Goal: among 15 crystals that contain sulfur, find one with a band gap of 2.814 eV (tolerance 0.090 eV). Each candidate is calculated separately in GPAW at the HSE06@PBE level. Relaxation of the structures was done separately, with PBEsol, before the runs listed here. Already available for all candidates is the mean atomic mass:

<table>
<tr><th>candidate</th><th>mean atomic mass (u)</th></tr>
<tr><td>MgCd2S3 (I-4m2)</td><td>57.55</td></tr>
<tr><td>PtS (P4_2/mmc)</td><td>113.57</td></tr>
<tr><td>Cd8Te6SeS (F-43m)</td><td>110.99</td></tr>
<tr><td>MgZn3S4 (P3m1)</td><td>43.59</td></tr>
<tr><td>Cd5HgSe3S3 (Cm)</td><td>91.31</td></tr>
<tr><td>Li2SO4 (Cmcm)</td><td>15.71</td></tr>
<tr><td>Cd4TeSeS2 (I-42m)</td><td>90.04</td></tr>
<tr><td>Na3LiS4 (P-3m1)</td><td>25.52</td></tr>
<tr><td>Si2SnS6 (C2)</td><td>40.80</td></tr>
<tr><td>Al2Ag2SeS3 (C2)</td><td>55.61</td></tr>
<tr><td>Al3InS6 (R3)</td><td>38.81</td></tr>
<tr><td>LiGaSeS (Pmn2_1)</td><td>46.92</td></tr>
<tr><td>Ba2S3 (I4_1md)</td><td>74.17</td></tr>
<tr><td>NaNbS2 (P6_3/mmc)</td><td>45.00</td></tr>
<tr><td>Cd2HgS3 (I-4m2)</td><td>86.93</td></tr>
</table>

For crystals that contain sulfur, earlier results link a higher mean atomic mass with a smaller band gap in most cases. Candidates are picked with this in mind.

Starting with Ba2S3, the band gap comes out at 2.546 eV. The result is below target. Next comes Al2Ag2SeS3, whose mean atomic mass is lower at 55.61 u, and it gives 2.858 eV. This is the crystal that was looked for, so the search stops here.